Finding the thickness of a hydrogen-capped film with (11-20) faces that gives Ge3Sn (P3m1) a set electron affinity

GPAW calculations with LDA guide the search. The target is an electron affinity of 3.25 eV for Ge3Sn (P3m1), within 0.04 eV. We vary the thickness of a hydrogen-capped film with (11-20) faces. PBEsol provides the relaxed structures. The calculations here start from them. The runs exist for 4.2, 6.2, 8.3 and 10.4 Å, and for no other settings.

The first run, at 10.4 Å, gives 3.69 eV.

The first run used a setting at one end of the range and gave a value that is too high. Only settings on one side remain. The next run therefore uses 6.2 Å, which gives 3.22 eV. That is close enough to 3.25 eV, and we stop here after two runs.